### Tuning the work function of Nb2AlC (P6_3/mmc) by thickness of a film with (10-10) faces

Which thickness of a film with (10-10) faces gives Nb2AlC (P6_3/mmc) a work function of 4.289 eV? The tolerance is 0.010 eV. Runs with PBE in VASP settle this. Only the settings 5.4, 8.1, 10.8 and 13.5 Å are available for runs.

The first run, at 13.5 Å, gives 3.998 eV. The opening run used the extreme setting at one end. Its value lay below the target. The remaining candidates all lie on one side of it. Of these, 10.8 Å comes next. It yields 4.025 eV.

The value moved toward the target without reaching it. The next setting is 8.1 Å. It yields 4.140 eV. The last step went the right way but not far enough. The next run is further on, at 5.4 Å. It gives 4.287 eV. The result matches the target of 4.289 eV within the tolerance. The search stops after four runs.